# A search of crystals that contain scandium for a target band gap

In this example we ask which of 12 crystals that contain scandium has a band gap of 2.969 eV, within 0.090 eV. The band gap is calculated for one candidate at a time, using PBE in GPAW 26.7.0. All structures had been relaxed beforehand, using PBEsol. The table below gives the mean atomic mass of each candidate, which is known in advance.

```
candidate     structure  mean atomic mass (u)
ScNbGe4            F222                  71.4
ScGaN2             R-3m                  35.7
Sc2GaInN4          Pmm2                  41.3
ScPt3        Cu3Au type                 157.5
LaSc4InN6          C2/m                  43.1
LaScFeBiO6           R3                  54.5
YScAl2In2N6        P3m1                  41.8
ScHfSi         P6_3/mmc                  83.8
Sc2Al3GaN6           Cm                  27.1
Sc5InN6          P4/mmm                  35.3
Sc2V2CuPt        P4/mmm                  75.1
ScGaN2             P3m1                  35.7
```

To choose among the candidates, we can draw on earlier results for crystals that contain scandium. In these, crystals with a higher mean atomic mass mostly have a smaller band gap.

To begin with, we calculate YScAl2In2N6 and find a band gap of 1.490 eV. The result falls short of the target. Following the rule of thumb, we move to a lower mean atomic mass and calculate Sc2Al3GaN6, whose mean atomic mass is 27.1 u. The result is 3.016 eV. This crystal meets the target within the tolerance, which concludes the search.